**Adjusting the strain along [100] under uniaxial stress to set the transverse strain of Ga4Sb2AsP (Pm)**

For Ga4Sb2AsP (Pm), the question is which strain along [100] under uniaxial stress brings the transverse strain to −0.68 %, within 0.07 %. Runs with PBEsol in GPAW 26.7.0 settle it. For this question the available settings are -2.4, -1.2, +1.2 and +2.4 %, and the answer must be drawn from among them.

At −1.2 %, the starting point, the result is 0.39 %.

It helps here to recall that a crystal that is stretched in one direction usually shrinks across it. The value obtained so far is too high, so the next run uses +1.2 %, on the side this indicates, and yields −0.34 %.

A straight line through the last two points meets the target at about +2.3 %. The nearest available setting, +2.4 %, yields −0.67 %.

That is within the tolerance, and the search stops here.

For reference, the runs are gathered below in the sequence in which they were performed.

| strain (%) | transverse strain (%) |
|---|---|
| −1.2 | 0.39 |
| 1.2 | −0.34 |
| 2.4 | −0.67 |